Among 11 films that contain aluminium, I searched for the one whose minimum direct gap is 1.971 eV, with a tolerance of 0.050 eV. I calculated the minimum direct gap for each candidate in turn using PBE in GPAW 26.7.0. From earlier calculations, I already knew the mean nearest-neighbour distance of each candidate. These values are listed here:

```
candidate          crystal structure    film  mean nearest-neighbour distance (Å)
AlGa3SbAs3(11-20)               P3m1   4.1 Å                                2.462
Al2InAs3(11-20)                 P3m1   6.2 Å                                2.499
Ga3AlAs4(11-20)                 P3m1   6.1 Å                                2.470
InAlSb2(11-20)                  P3m1   6.8 Å                                2.724
AlCuS2(110)                    I-42d   7.6 Å                                2.240
Al2Ga3As5(100)                  Imm2   4.1 Å                                2.429
SrAl2Si2(11-20)                P-3m1   8.4 Å                                2.619
AlP(10-10)                  wurtzite  16.8 Å                                2.356
AlGa2As3(100)                   Imm2   8.1 Å                                2.471
AlInS3(11-20)                    R3c   9.5 Å                                2.347
AlIn2AsP2(11-20)                P3m1   6.2 Å                                2.477
```

Among films that contain aluminium, a larger mean nearest-neighbour distance mostly goes with a smaller minimum direct gap, according to earlier results. This helped me decide which candidate to try.

I started with SrAl2Si2(11-20), which gave 0.800 eV.

To bring the result up, I went to AlP(10-10), which has a smaller mean nearest-neighbour distance (2.356 Å). Its result was 1.939 eV.

I took this crystal as the answer, having made two runs.